PBE calculations in Quantum ESPRESSO are used to find, among 17 oxygen vacancies, one with a defect formation energy of 6.47 eV. A result within 0.10 eV counts as a match. Candidates are calculated one by one. Below is the maximum shift of a host atom for every candidate. These values were calculated earlier.

```
candidate	crystal structure	defect	max. shift of a host atom (Å)
BaZrO3	P4/mmm	O vacancy (site 1 of 2), +1.5% biaxial strain in the (001) plane, cell of 29 atoms	0.0
CaV2O6	C2/m	O vacancy (site 3 of 3), cell of 26 atoms	0.3
TaNO	P2_1/c	O vacancy, cell of 23 atoms	0.1
Ba2NbAlO6	P4/mmm	O vacancy (next to 2 Nb), cell of 29 atoms	0.1
Hf2SiGeO8	I-4	O vacancy (next to 1 Si), cell of 23 atoms	0.2
GeSn3O8	Immm	O vacancy (site 3 of 3), cell of 23 atoms	0.2
Rb2Hf2O5	P4/mmm	O vacancy (6-fold site), cell of 35 atoms	0.1
Al2GaInO6	R3	O vacancy (4-fold site), cell of 39 atoms	0.5
Hf3TiO8	C222	O vacancy (site 1 of 3), cell of 35 atoms	0.1
Ba2ZrHfO6	P4/mmm	O vacancy (next to 2 Zr), cell of 29 atoms	0.1
Si3GeO8	Cmmm	O vacancy (site 2 of 3), cell of 23 atoms	0.4
Hf2TiVO8	P2/m	O vacancy (next to 1 Hf and 2 V), cell of 23 atoms	0.3
HfSnO4	Cmmm	O vacancy (next to 1 Hf and 2 Sn), cell of 23 atoms	0.1
AlInO3	R32	O vacancy (4-fold site), cell of 39 atoms	0.4
V2Mn2O7	C2/m	O vacancy (2-fold site), cell of 32 atoms	0.4
Zn2CdO3	P3m1	O vacancy (site 1 of 6), cell of 35 atoms	0.3
BaSrTi2O6	P4/mmm	O vacancy (site 1 of 3), cell of 29 atoms	0.2
```

Earlier data on oxygen vacancies link the maximum shift of a host atom to the defect formation energy. A larger maximum shift of a host atom there mostly means a lower defect formation energy. This directs the search. The first candidate is the O vacancy in Si3GeO8. Its defect formation energy comes out at 4.94 eV. This is too low. A crystal with a smaller maximum shift of a host atom is next: the O vacancy in Hf2SiGeO8, with 0.2 Å. It gives 5.75 eV. The last two points, joined by a straight line, reach the target near a maximum shift of a host atom of 0.0 Å. The O vacancy in BaZrO3 is the nearest candidate left (0.0 Å). It gives 6.44 eV. The search ends with this crystal, after three runs. Its result is within the tolerance.